## Identifying a crystal with a prescribed Debye temperature among crystals of space group Pm

To find a crystal among 13 crystals of space group Pm whose Debye temperature equals 913 K within 20 K, we calculated the Debye temperature candidate by candidate using MACE-MPA-0 in MACE.

The table below lists the mean nearest-neighbour distance of each candidate, as known from earlier calculations.

| candidate | mean nearest-neighbour distance (Å) |
|---|---|
| NiPd2PtSi4 | 2.3901 |
| MgBe3O4 | 1.6829 |
| YScAl2N4 | 1.9632 |
| SiGe2SnO8 | 1.8802 |
| Ta2NbV2CrC4 | 2.0652 |
| MgMn2CdO4 | 2.0535 |
| Ti4Ni2PdPtSi4 | 2.4359 |
| Co3PdSi2Ge2 | 2.3169 |
| Al3InO6 | 1.8478 |
| Co3Pd3Si2Ge | 2.3272 |
| NiPd3Pt2SiGe2 | 2.4339 |
| Al3GaInAs2P3 | 2.4305 |
| CoNi3Si3Ge | 2.2945 |

Among crystals of space group Pm, earlier results indicate that a larger mean nearest-neighbour distance is mostly accompanied by a lower Debye temperature. This relation was used to select the next candidate.

We began with SiGe2SnO8, for which the calculation yields 718 K. The value falls short of the target, and we therefore selected MgBe3O4, whose mean nearest-neighbour distance of 1.6829 Å is smaller. Its calculation gives 914 K. Its value matches the target of 913 K within the tolerance, so this is the crystal that was sought.